We calculate the mean nearest-neighbour distance of 12 crystals of space group P-6m2 that contain chlorine one by one with PBEsol in VASP until one lands within 0.04 Å of 3.19 Å. The table below lists the known mean atomic mass of each candidate.

```
candidate,mean atomic mass (u)
Ca2BrCl3,44.40
In3Br2Cl,89.95
LiTaNCl,59.34
Cs2HfPCl,102.15
Fe2AsCl,55.52
Zn2BrCl3,52.84
LiNbNCl,37.33
RbBa2PCl2,77.00
Na3BrCl2,36.63
ScV2N2Cl,35.05
MgNiAsCl,48.34
KSr2AsCl2,60.03
```

Within crystals of space group P-6m2 that contain chlorine, a higher mean atomic mass mostly means a larger mean nearest-neighbour distance, as earlier results show. This trend steers the selection.

The search begins with ScV2N2Cl. Its mean nearest-neighbour distance comes out at 2.06 Å. The result falls short of the target. We move to a higher mean atomic mass and take In3Br2Cl (89.95 u), which yields 3.19 Å. That value meets the target, which identifies this crystal and ends the search.